# A target volume per atom among crystals of space group Fm-3m that contain oxygen

Which of 10 crystals of space group Fm-3m that contain oxygen has a volume per atom of 13.24 Å³, within 0.07 Å³? We calculate the volume per atom for one candidate at a time with r2SCAN in VASP 6.6.1.

As a guide, here is the known mean atomic mass of every candidate.

```
candidate  mean atomic mass (u)
Ba2TaInO6                 66.64
Ca2ZrTiO6                 31.52
Ba2NbFeO6                 51.94
Sr2TiRuO6                 42.02
BaCaNb2O6                 45.92
Ba2TiSnO6                 53.72
Ba2ScTaO6                 59.66
Sr2TiSnO6                 43.78
Ba2CoWO6                  61.34
Ca2TiSnO6                 34.27
```

Earlier results on crystals of space group Fm-3m that contain oxygen show mean atomic mass and volume per atom rising together in most cases. So a higher mean atomic mass points to a larger volume per atom. Starting with Ca2TiSnO6, we obtain 12.25 Å³. The result falls short of the target, so a higher mean atomic mass is needed. Ba2NbFeO6 has 51.94 u and gives 13.35 Å³. That is too high. So we take a crystal with a lower mean atomic mass: BaCaNb2O6, at 45.92 u. It gives 13.30 Å³. That matches the target of 13.24 Å³. The search ends here.